The task: find the thickness of a hydrogen-capped film with (11-20) faces that gives Si3Sn (P3m1) an ionisation energy of 4.431 eV, within 0.030 eV. We use PBE in VASP. Only the settings 6.1, 8.1, 10.1 and 12.2 Å are available for a run, and the search stays within them.

At 8.1 Å, the first calculation yields 4.777 eV. The result lies above the target, and one run leaves the direction open. We therefore calculate at 10.1 Å and find 4.580 eV. The direction is right, the step too small. At 12.2 Å, further along, we obtain 4.427 eV. The search ends here, since the result matches 4.431 eV within the tolerance.

The following table collects all the runs from this section in the order of calculation.

```
thickness (Å)	ionisation energy (eV)
8.1	4.777
10.1	4.580
12.2	4.427
```